**Search among crystals that contain arsenic for a given effective electron mass**

The task is to find, among 9 crystals that contain arsenic, one whose effective electron mass is 0.19 mₑ within 0.01 mₑ. Calculations use mBJ in VASP, one crystal at a time. The geometries come from an earlier relaxation with r2SCAN.

Candidates and their band gap, known from earlier calculations:

| candidate | band gap (eV) |
|---|---|
| Sr3As2O8 (R-3m) | 6.2 |
| CdSnAsP (Cc) | 0.7 |
| In6SbAsP4 (Cm) | 0.9 |
| Mg2GeSnAs2P2 (C2) | 1.9 |
| Al3Ga3SbAs5 (Cm) | 1.3 |
| In4AsP3 (I-42m) | 1.3 |
| Mg2GeSnAs4 (I-4) | 1.4 |
| Sr2Ca2As2O (Cmm2) | 1.8 |
| ZnCdSn2As2P2 (P1) | 0.9 |

Guide for crystals that contain arsenic, from earlier results: a larger band gap mostly comes with a larger effective electron mass.

1. The search starts with Mg2GeSnAs4, which gives 0.14 mₑ.
2. Below the target. A larger band gap is tried with Mg2GeSnAs2P2 (1.9 eV), which gives 0.19 mₑ.

This is the crystal the search was for, and no further candidate is checked.